SCAN+rVV10 calculations in VASP 6.6.1 locate the strain along [110] under uniaxial stress that gives SiO2 (I-42d) a band gap of 6.418 eV, within 0.007 eV. The available runs cover 0, +1, +2 and +3 % and no settings in between.

The search begins at 0 %, which gives 6.466 eV. The search opens at the extreme end of the range, and the result there is too high. That leaves settings on one side only. We run +1 % next and obtain 6.421 eV. This lies within the tolerance around the target of 6.418 eV, so the search stops after two runs.